# Which of the crystals of space group Amm2 has the wanted longitudinal speed of sound?

Among 13 crystals of space group Amm2, one with a longitudinal speed of sound of 4.848 km/s, within 0.200 km/s, is wanted. The calculations are done with PET-OMat-S in UPET 0.3.1, candidate by candidate.

The volume per atom of each candidate is known from earlier calculations and is listed below.

| candidate | volume per atom (Å³) |
|---|---|
| Ni3Pd2IrSi3 | 12.651 |
| Th2FeReB8 | 10.830 |
| Al3Fe2Ni3 | 11.832 |
| TaNb5N6 | 11.084 |
| Al5CoNi3Ru | 12.291 |
| Fe8Te6SeS | 22.135 |
| RhRu11 | 13.785 |
| Ti3VSi8 | 14.049 |
| GaB3Sb4 | 21.108 |
| Cd3CoSeS3 | 24.848 |
| MnFeNi9Pt | 11.487 |
| CrCoB2 | 8.162 |
| La2Ni4SiGe3 | 17.231 |

In earlier results for crystals of space group Amm2, the volume per atom and the longitudinal speed of sound mostly move in opposite directions, so a larger volume per atom points to a lower longitudinal speed of sound. This guides the choice. We begin with Al5CoNi3Ru. Its longitudinal speed of sound comes out as 6.466 km/s. Too high. The next choice is La2Ni4SiGe3, with a larger volume per atom of 17.231 Å³, and it yields 4.745 km/s. The search ends here, as this crystal matches what we were looking for.